Task: find the share of P replaced by As that brings the lattice parameter a of InP (wurtzite) to 4.2571 Å. The result may deviate by 0.0040 Å. We compute with GFN1-xTB in tblite 0.8.0. We can run the calculation at 0, 25, 50, 75 and 100 %, and at no other setting.

First run: at 25 %, the value is 4.2200 Å. The result falls short of the target. We need a second point to see the trend. At 75 %, the value is 4.2584 Å. The target of 4.2571 Å is met within the tolerance. The search stops here.